Our task is to find the pressure at which Si5Ge6Pb (P3m1) has a lattice parameter a of 3.9500 Å, within 0.0010 Å. Calculations with PBEsol, run in the unnamed plane-wave code, will answer it. The choice is restricted to 0, 0.5, 1 and 1.5 GPa, since these are the only settings at which a run can be made.

The first run, at 0 GPa, gives 3.9693 Å.

So far the value is too high. Physics gives a clear hint here: pressure usually shortens the lattice parameters. Following that hint, we move to 0.5 GPa and obtain 3.9598 Å.

The last two points, joined by a straight line, reach the target at about 1.02 GPa. At 1 GPa, the nearest setting, the result is 3.9507 Å.

The search is finished, since this value is close enough to 3.9500 Å. It took three runs.